Our target is a Young's modulus of 63.6 GPa for LiGaS2 (I-42d), within 0.5 GPa, and the setting to vary is the share of S replaced by Se. Each run is a HISS+SOC calculation in the unnamed code. The choice is limited, as the calculations can be carried out only at 25, 50, 75 and 100 %.

We begin at 100 %, which yields 54.1 GPa.

The search began at an extreme setting, and the result came out too low. That leaves settings on one side only. Trying 50 % next gives 60.6 GPa.

A linear estimate from the last two runs points to roughly 27 %, so the next run is at 25 %, the nearest available, giving 63.5 GPa.

The result is within the tolerance, so the search finishes after three runs.